Finding the biaxial strain in the (0001) plane that gives ThGa2 (P6/mmm) a target strain normal to the plane

At which biaxial strain in the (0001) plane does the strain normal to the plane of ThGa2 (P6/mmm) reach -0.593 %, within 0.100 %? Answered by PET-OMat-S calculations in UPET. Runs are possible only at -1.5, -0.75, +0.75 and +1.5 %.

First run at -0.75 %: 0.631 %.

Because a crystal that is stretched in a plane usually gets thinner across it and the current value is too high, +1.5 % is tried next. It gives -1.549 %.

A straight line through the last two results points to about +0.51 %. +0.75 % is the nearest setting and gives -0.627 %.

This lies within tolerance. No further runs are needed.